Calculations with PBEsol in Quantum ESPRESSO were used to find which of 9 crystals that contain lithium has a band gap of 1.336 eV, within 0.200 eV. We calculated one candidate at a time. Earlier calculations provide the formation energy for every candidate. These values are given in the following table.

| candidate | structure | formation energy (eV/atom) |
|---|---|---|
| Li2ZrF6 | P-31m | -3.4799 |
| Li2HF | C2/m | -1.6911 |
| NaLi3O2 | Pn-3m | -1.5788 |
| NaLiTa2S6 | Amm2 | -0.8637 |
| LiMgCdPd | F-43m | -0.4556 |
| LiTaP3HO10 | C2 | -2.0279 |
| Li2TaNbO6 | P4/m | -2.6170 |
| Li3Nb2Ir3B | R3m | -0.1311 |
| LiHC2O2 | P-1 | -1.0946 |

The search is guided by a trend seen in earlier results for crystals that contain lithium. In these, a higher formation energy is mostly accompanied by a smaller band gap.

1. The first calculation, for NaLi3O2, gave 3.808 eV.
2. Since the value was above the target, we chose a crystal with a higher formation energy. The choice was LiMgCdPd, at -0.4556 eV/atom, which gave 0.000 eV.
3. From the last two results, a linear estimate puts the target at a formation energy of roughly -0.8497 eV/atom. Among those left, NaLiTa2S6 is nearest with -0.8637 eV/atom. It yielded 1.273 eV.

It is therefore the crystal that was looked for. The search required three runs.